To find the strain along [110] under uniaxial stress that gives GaInAs2 (P-4m2) a density of 5.40 g/cm³ (within 0.01 g/cm³), I ran a series of PET-MAD-S 1.6 calculations in UPET. Of all the settings one might want, only -1.5, 0, +1.5 and +3 % can actually be computed.

I started at 0 %, which gives 5.43 g/cm³. Here it helps to recall that stretching a crystal usually lowers its density. The value is currently too high, so the next run uses +1.5 % and gives 5.40 g/cm³. This result is close enough to 5.40 g/cm³, and the search ends after two runs.